We search for the pressure that brings the lattice parameter b of Si11Sn (C222) to 6.8310 Å ± 0.0090 Å, using r2SCAN in GPAW 26.7.0. The accessible settings are limited to 0, 3, 6 and 12 GPa.

A first calculation at 0 GPa returns 6.8839 Å.

Because pressure usually shortens the lattice parameters, a value that is too high points to 6 GPa as the next setting. That run gives 6.7895 Å.

By a linear estimate, the target lies at about 3.4 GPa. The next run uses 3 GPa, the nearest available, and gives 6.8370 Å.

That matches the target of 6.8310 Å within the tolerance, and the search stops here.